Which share of Se replaced by S gives Ni3Se4 (C2/m) the lattice parameter b we want

Take Ni3Se4 (C2/m). Which share of Se replaced by S gives it a lattice parameter b of 3.543 Å, to within 0.004 Å? We'll find out by running r2SCAN in the unnamed plane-wave code. Runs are possible at 0, 6.25, 12.5 and 25 %. That's the full list.

Start with 12.5 %. It comes out at 3.586 Å. That's too high. One run doesn't tell us which way to go. So we try 0 % next. It gives 3.625 Å. The straight line through the last two results reaches the target near 26.3 %. So next is 25 %, the closest we have. That gives 3.545 Å. Close enough to 3.543 Å. We can stop.